## The volume per atom of MoC (WC type) as a function of pressure

At what pressure would the volume per atom of MoC (WC type) reach 10.158 Å³, within 0.010 Å³? Calculations with PET-OMAD-S in UPET 0.3.1 were used to find out. Only a fixed set of settings was available for the simulations: 0, 2.5, 5 and 10 GPa.

The first run, at 2.5 GPa, gave 10.084 Å³.

With the current value too low, the search drew on a basic fact: pressure lowers the volume per atom. Following it, the next run was made at 0 GPa and gave 10.162 Å³.

This matched 10.158 Å³ closely enough, and the search was complete.